We ask at which strain along [100] under uniaxial stress the volume per atom of GaAl3As4 (Amm2) reaches 22.68 Å³, within 0.03 Å³, and answer with r2SCAN+D3(BJ)-ATM calculations in the unnamed plane-wave code. Runs are available at -3, -1.5, 0, +1.5 and +3 % and at no other setting.

We start at 0 % and obtain 22.61 Å³.

With the value too low, the study turns to the side that the physics favours, because stretching a crystal usually gives it more volume. It runs +1.5 % and obtains 22.78 Å³. The search ends without a suitable setting. The target of 22.68 Å³ lies between the results for 0 % and +1.5 %, which are neighbours, but neither falls within the tolerance. The closest is 0 %, with 22.61 Å³, and a straight line between the two results reaches the target at about +0.6 %.